At what thickness of a film with (100) faces does GeSn4Te5 (I4) reach a mean nearest-neighbour distance of 2.895 Å, to within 0.006 Å? To find out, we run PBEsol calculations in the unnamed code at several settings. You can choose from 4.9, 9.8, 14.7 and 19.7 Å. Other settings cannot be run.

Running at 4.9 Å first, we obtain 2.821 Å. With the first run at the end of the range already too low, every remaining candidate lies on one side. The workflow picks 14.7 Å and obtains 2.916 Å.

The results at 4.9 Å and 14.7 Å lie on either side of the target. A run at 9.8 Å, between them, gives 2.895 Å. The result falls within the tolerance, which completes the search.

All runs are summarised in the following table, kept in the order in which they ran.

| thickness (Å) | mean nearest-neighbour distance (Å) |
|---|---|
| 4.9 | 2.821 |
| 14.7 | 2.916 |
| 9.8 | 2.895 |